### Tuning the uniaxial stress of Nb8CN7 (C2/m) by strain along [100] under uniaxial stress

For Nb8CN7 (C2/m), the strain along [100] under uniaxial stress is sought at which the uniaxial stress equals 2.38 GPa to within 0.50 GPa. The calculations employ r2SCAN and were run in VASP 6.6.1. The available settings are limited to -1, -0.5, +0.5 and +1 %, and calculations at intermediate values are not possible.

The initial run was made at −1 % and produced −4.96 GPa. Because more stretching needs more tensile stress, a value that is too low indicates which side of the range to pursue. The run at +0.5 % was chosen on that basis and yields 2.41 GPa. This lies within the tolerance of the target, and the search is concluded after two runs.